For In6TeSe3S2 (single layer), the biaxial strain in its plane is sought at which the minimum direct gap amounts to 1.19 eV, with a tolerance of 0.03 eV. Calculations with LDA in PySCF 2.15.1 serve to find it. The structures used here had previously been relaxed with PBE. The settings open to calculation are restricted to -1.2, 0, +1.2 and +2.4 %.

The search is begun at 0 %, where 1.39 eV is obtained. This value is too high. Since a single run does not show in which direction to proceed, a second run is made at +2.4 %. It gives 1.01 eV. A straight line through the last two runs reaches the target at about +1.3 %. The nearest available setting is +1.2 %, which gives 1.19 eV. This value lies within the tolerance of the target, so the search is concluded after three runs.